# Matching a wanted Young's modulus within crystals of space group Imm2 that contain phosphorus

Among 8 crystals of space group Imm2 that contain phosphorus, one with a Young's modulus of 90 GPa (tolerance 7 GPa) is sought. Each candidate is calculated separately, PET-OMAD-S in UPET. Known formation energies of the candidates, from earlier calculations:

```
candidate	formation energy (eV/atom)
Al3AsPN	-0.574
NbAs2PI2	-0.106
In2BAsP2	-0.071
TiWAsP	-0.716
B3P2N	-0.438
AlGaInP3	-0.376
In3AsP2	-0.200
Al7GaAs6P2	-0.440
```

The choice of candidates follows a trend seen earlier for crystals of space group Imm2 that contain phosphorus. Those with a higher formation energy mostly have a lower Young's modulus.

Starting with Al3AsPN: 123 GPa.

The result is too high. Moving to a higher formation energy, Al7GaAs6P2 at -0.440 eV/atom gives 95 GPa.

The result is close enough to 90 GPa, and the search ends with this crystal.